Here we search 10 crystals that contain silicon for an effective hole mass of 1.058 mₑ, to within 0.060 mₑ. Each candidate is calculated in turn with r2SCAN, using VASP 6.6.1. Before these calculations, the crystal structures were relaxed with PBEsol. Earlier calculations already give the band gap of each candidate:

```
candidate    structure  band gap (eV)
TiSi2O6             C2           4.76
ZrSi2SnO8         Immm           3.15
TiSi3C4           P3m1           1.33
Mg3SiGe2N6        P31c           0.98
Si3SnO8           Cmmm           4.20
Zn2SiGeN4           Pc           3.20
Si7Ge5            Pmm2           0.65
Si20Ge2SnPb         P1           0.34
SiSn3O8           C2/m           2.05
Si4Ge5Sn         I-4m2           0.42
```

Among crystals that contain silicon, a larger band gap has mostly gone with a larger effective hole mass in earlier results. That is used here to pick candidates.

Candidate one is Si3SnO8, and it gives 1.369 mₑ. The result is above the target. Moving to a smaller band gap, we try Zn2SiGeN4 (3.20 eV), which gives 1.062 mₑ. That matches 1.058 mₑ closely enough, so this crystal is the one.